The task is to find which of 13 crystals that contain copper has an effective hole mass of 0.73 mₑ, within 0.03 mₑ. The effective hole mass is calculated for one candidate at a time with PBE in GPAW. Values of the band gap, known from earlier calculations, are available for every candidate:

| candidate | structure | band gap (eV) |
|---|---|---|
| ScCuS2 | P3m1 | 0.9 |
| TiCu2PbSe4 | I-4 | 0.4 |
| Cu3AgO2 | R-3m | 0.7 |
| BaCu2Se2 | I4/mmm | 0.4 |
| Li2CuTeS3I | Cm | 1.2 |
| AlGaCu2Te4 | I-4 | 0.5 |
| KVCu2Se4 | Ama2 | 0.8 |
| ScInCu2O4 | P312 | 1.2 |
| RbLiCu2Te2 | P-3m1 | 0.7 |
| TaCu3Te2S2 | Cmm2 | 1.2 |
| Cu2HgSiS4 | I-4 | 0.6 |
| TaCu2AgTe2S2 | P2 | 1.3 |
| AlCuS2 | I-42d | 1.6 |

In crystals that contain copper, the effective hole mass is mostly larger when the band gap is larger, as earlier results show. The search uses this trend to pick candidates.

For TaCu3Te2S2, the first candidate, the result is 0.47 mₑ. Too low. The next candidate, TaCu2AgTe2S2, has a larger band gap of 1.3 eV and gives 0.58 mₑ. To raise the result, the search moves to a larger band gap, choosing AlCuS2 (1.6 eV). Its result is 0.73 mₑ. This crystal is the one that was looked for, and the search ends after three runs.